We want to know at which share of Os replaced by Ru the bulk modulus of TiOs (CsCl type) comes to 234 GPa, allowing 2 GPa either way. PBEsol calculations in VASP will tell us. You can only run the calculation at the following settings: 0, 33.3, 66.7 and 100 %.

The first run, at 66.7 %, gives 246 GPa. That is too high. One run does not show which way to go, so the second run is at 33.3 %. It gives 259 GPa.

A linear estimate based on the last two runs points to about 98 %. We take the nearest available setting, 100 %, which gives 234 GPa. We are within the tolerance now, so the search stops here after three runs.